We ask at which thickness of a film with (11-20) faces the ionisation energy of CdSiSbN (P3m1) reaches 5.05 eV, within 0.01 eV. LDA calculations in CP2K 2026.2 answer this. The crystal structures were relaxed with r2SCAN beforehand. Calculations are available only at 3.9, 5.9, 7.8 and 9.8 Å.

The first run, at 9.8 Å, gives 4.96 eV.

The search began at an end of the available settings. That result falls short of the target. The next candidate is 7.8 Å, on the only side left. It yields 5.05 eV.

The target is reached within the tolerance. In total, two runs were made.